Among 11 crystals that contain tin, we look for a band gap of 2.844 eV within 0.200 eV, computing each candidate with HSE06 in VASP. Before these calculations, we relax the crystal structures with PBEsol. The following table gives the known mean atomic mass of each candidate:

```
candidate   structure  mean atomic mass (u)
Si3Sn            P3m1                 50.74
Si6GeSnO16       C2/m                 25.66
Sn2SbI          P-6m2                121.52
Si3SnO8            P2                 27.58
CdSnS2           R-3m                 73.81
Mg2SiSnN4       I-42m                 31.43
Si3Sn5          P-43m                 84.73
Cu2ZnSnS4       I-42m                 54.93
BaSn2PbO6        Pmm2                 67.79
Si7GeSn4           Cm                 62.01
Sn4TeS7           R3m                 68.91
```

Among crystals that contain tin, a higher mean atomic mass has mostly gone together with a smaller band gap in earlier results, and the search makes use of this.

The search opens with Cu2ZnSnS4. Its band gap is 1.160 eV.

This is too low, so we take a crystal with a lower mean atomic mass next: Mg2SiSnN4, whose mean atomic mass is 31.43 u. It gives 2.675 eV.

With its value inside the tolerance around the target of 2.844 eV, this crystal completes the search after two runs.